The target was a mean nearest-neighbour distance of 2.4610 Å, with a tolerance of 0.0300 Å, and the candidates were 12 crystals that contain aluminium. Each run used MACE-MPA-0 in MACE 0.3.16 and covered a single candidate. Before any runs were made, the mean atomic mass of every candidate was available, and the table listed it.

| candidate | mean atomic mass (u) |
|---|---|
| Al2Ni5Cu (I4/mmm) | 51 |
| AlCoCu2 (P4mm) | 53 |
| YAlO3 (Cc) | 33 |
| Al3AsP2 (P3m1) | 36 |
| AlGa3AsN3 (P3m1) | 44 |
| AlGa2InP4 (P3m1) | 51 |
| Al2Pt9Ge (P4/mmm) | 157 |
| Al4Rh (I4/m) | 42 |
| Al2Ga2P3N (Cm) | 38 |
| Al6CoAg (P-6m2) | 41 |
| LiAlTe2 (R3m) | 72 |
| Al3GaB2As6 (Cm) | 52 |

Earlier data on crystals that contain aluminium showed a higher mean atomic mass mostly paired with a larger mean nearest-neighbour distance. The next candidate was chosen with this in mind.

The first candidate was AlGa3AsN3, whose mean nearest-neighbour distance came out as 2.0157 Å.

The last value fell short of the target, so LiAlTe2, with its higher mean atomic mass of 72 u, was calculated next, giving 2.6089 Å.

According to a straight line through the two latest points, the target corresponded to a mean atomic mass near 65 u. We chose AlCoCu2, whose mean atomic mass of 53 u came closest, and obtained 2.4621 Å.

This crystal fell within the tolerance, so the search was complete after three runs.